# Finding the right biaxial strain in the (11-20) plane for the density of Cr2Te3 (R-3)

Our aim was to tune the biaxial strain in the (11-20) plane until the density of Cr2Te3 (R-3) came within 0.01 g/cm³ of 6.91 g/cm³. All runs were done in the unnamed plane-wave code with PBEsol. The calculations could be done at -1, -0.5, 0, +0.5 and +1 % only.

We started at 0 % and got 6.82 g/cm³.

Since stretching a crystal usually lowers its density and our value was too low, it made sense to try −1 % next. That run gave 6.91 g/cm³. That is within the tolerance, so the search stops here.